Which of these 10 crystals that contain germanium has a minimum direct gap of 4.583 eV, within 0.200 eV? We find out by calculating one candidate after another with PBE in GPAW with local orbitals. All structures were first relaxed with r2SCAN. The calculations here then started from them.

The table lists the known mean atomic mass of each candidate.

```
candidate      structure  mean atomic mass (u)
Y2SiGeO7              Cm                 35.50
Si3Ge                R3m                 39.22
Si7Ge3              Imm2                 41.45
Ru2Ge3             P-4c2                 84.01
GeC          zinc blende                 42.32
Si3Ge             Pmn2_1                 39.22
SiGe3               Imm2                 61.49
GeC             wurtzite                 42.32
Si3GeO8               P3                 23.74
Sc2GeTe2Se2        I-4m2                 82.24
```

For crystals that contain germanium, earlier results point one way: a higher mean atomic mass mostly comes with a smaller minimum direct gap. The choice of candidate follows this.

Ru2Ge3 first. Its minimum direct gap is 0.336 eV. The value falls short. A lower mean atomic mass should help, so Si3Ge (Pmn2_1), at 39.22 u. It gives 0.516 eV. The result is below the target, so we move to a lower mean atomic mass. Si3GeO8 has 23.74 u and gives 5.128 eV. Too high, so we go to a higher mean atomic mass: Y2SiGeO7 (35.50 u), which gives 4.540 eV. So this is the crystal we were looking for.